# Screening crystals of space group Pm that contain carbon for a target formation energy

Among 15 crystals of space group Pm that contain carbon, I'm looking for one whose formation energy comes to -0.492 eV/atom, within 0.070 eV/atom. Method: PBEsol in VASP 6.6.1, one candidate per run.

Here is the volume per atom for each candidate, taken from earlier calculations.

| candidate | volume per atom (Å³) |
|---|---|
| Al3Ga5C6 | 11.93 |
| Ta5Nb2WC6 | 12.02 |
| Zr3HfNb2C3N3 | 11.64 |
| Nb2WCN2 | 11.16 |
| Fe2Co2BC | 9.22 |
| Hf2Nb2CN3 | 11.12 |
| Si5GeSnC5 | 12.63 |
| Ta2VCN2 | 10.72 |
| HfTa2W2MoC6 | 10.77 |
| TiTa2Nb3C6 | 10.82 |
| SiGePbC | 21.28 |
| ScRh6Se2C2 | 13.88 |
| Si3Ge2PbC2 | 17.03 |
| GePb6C | 27.58 |
| Si3C3N8 | 8.18 |

Among crystals of space group Pm that contain carbon, a larger volume per atom has mostly gone with a higher formation energy in earlier results, so the search uses that as a guide.

TiTa2Nb3C6 goes first and comes out at -0.722 eV/atom.

The result is below the target, so the next candidate should have a larger volume per atom. Ta5Nb2WC6 has 12.02 Å³ and comes out at -0.524 eV/atom.

This result fits, so this crystal is the answer and the search ends.